## The elastic constant C33 of crystals that contain silicon and the selection of a candidate

The question here is which of 15 crystals that contain silicon has an elastic constant C33 of 295.9 GPa, within 20.0 GPa. The elastic constant C33 is calculated for one candidate at a time with PET-OMAD-S in UPET. Values of the volume per atom, known from earlier calculations, are collected below for all candidates.

```
candidate   structure  volume per atom (Å³)
Li2CdSiTe4        I-4                30.238
WSiC2             R3m                11.498
CaAl2Si2        P-3m1                20.615
NaInSi         P4/nmm                24.392
SiSn            P-3m1                26.462
TaSiGe         P4/nmm                15.839
NbSiGeC          P3m1                16.121
VWMo2Si8        I-4m2                13.121
La2Sc2SiSn       I4mm                26.240
CdSiAs2         I-42d                23.740
HgSiSb2           R3m                30.412
Si2Ge3Sn2C        R3m                21.345
Si9Sn             I-4                21.176
TaNbSi           P3m1                17.264
Zr2ZnCuSi4      P-4m2                15.338
```

The choice of the next candidate draws on earlier results for crystals that contain silicon: there, a larger volume per atom mostly accompanies a lower elastic constant C33.

Starting with Li2CdSiTe4, the calculation gives 37.2 GPa.

Next comes TaNbSi, chosen for its smaller volume per atom of 17.264 Å³ because the last result was too low, and it yields 275.9 GPa.

The tolerance is satisfied, which identifies this crystal as the one the search was looking for.